Search over biaxial strain in its plane for ReWMo2S8 (single layer): the work function should come to 4.36 eV within 0.01 eV. Calculations: PBE, CP2K 2026.2. Calculations can be done at -2.4, -1.2, 0, +1.2 and +2.4 % only.

At 0 % the calculation gives 4.18 eV. Too low. One run does not show which way to go, so a second run is made at -2.4 %: 4.07 eV.

The last step moved away from the target, so +2.4 %, on the other side, is next. It gives 4.35 eV. This meets the target within the tolerance, and no further runs are needed.